Among 10 antimony-doped crystals, we look for a maximum gap near the Fermi level of 0.55 eV within 0.06 eV, computing each candidate with r2SCAN in GPAW 26.7.0.

Earlier calculations give the distance to the site's neighbours for every candidate, as the following table shows.

| candidate | crystal structure | defect | mean distance to neighbours (Å) |
|---|---|---|---|
| Ge4Te3Se | Pm | Sb-doped, cell of 32 atoms | 2.7486 |
| SiGe2 | P3m1 | Sb-doped, cell of 24 atoms | 2.6069 |
| Al4As3P | Pmm2 | Sb-doped, cell of 32 atoms | 2.6094 |
| Si3Ge2 | Cm | Sb-doped, cell of 30 atoms | 2.5965 |
| Si11Ge5 | Pm | Sb-doped, cell of 32 atoms | 2.5819 |
| CoAsS | P2_13 | Sb-doped, cell of 24 atoms | 2.4341 |
| Si5Ge7 | P3m1 | Sb-doped, cell of 36 atoms | 2.6218 |
| Si3Ge3N8 | P-6 | Sb-doped, cell of 28 atoms | 2.0249 |
| SiSn | zinc blende | Sb-doped, cell of 32 atoms | 2.6389 |
| SiGeSnN4 | Imma | Sb-doped, cell of 28 atoms | 2.0853 |

Among antimony-doped crystals, a larger distance to the site's neighbours has mostly gone together with a smaller maximum gap near the Fermi level in earlier results, and the search makes use of this.

We start with Sb-doped Si3Ge3N8. The calculation gives 1.90 eV. Too high. Next comes Sb-doped Si11Ge5, with a larger distance to the site's neighbours of 2.5819 Å. We obtain 0.67 eV. A linear estimate from the last two results places the target near a distance to the site's neighbours of 2.6362 Å. We take Sb-doped SiSn, the closest remaining candidate at 2.6389 Å, and obtain 0.51 eV. That is within the tolerance, so the search has found its crystal.